### Search over share of Zr replaced by Hf for a target lattice parameter c of ZrSiS (P4/nmm)

At which share of Zr replaced by Hf does the lattice parameter c of ZrSiS (P4/nmm) come to 8.0756 Å? The tolerance is 0.0040 Å. Runs are done with PBEsol in VASP. Calculations can be done for 0, 25, 50 and 75 % and for no other settings.

Run 1, at 50 %: 8.0261 Å.

This is too low. One run does not show which way to go, so a second run is made at 25 %. It gives 8.0472 Å.

The change was in the right direction. A further step to 0 % gives 8.0748 Å.

The value is within the tolerance. The target was 8.0756 Å. Runs made: three runs.

Below is the full list of runs, kept in the order they were made.

```json
[
  {"share replaced (%)": 50, "c (Å)": 8.0261},
  {"share replaced (%)": 25, "c (Å)": 8.0472},
  {"share replaced (%)": 0, "c (Å)": 8.0748}
]
```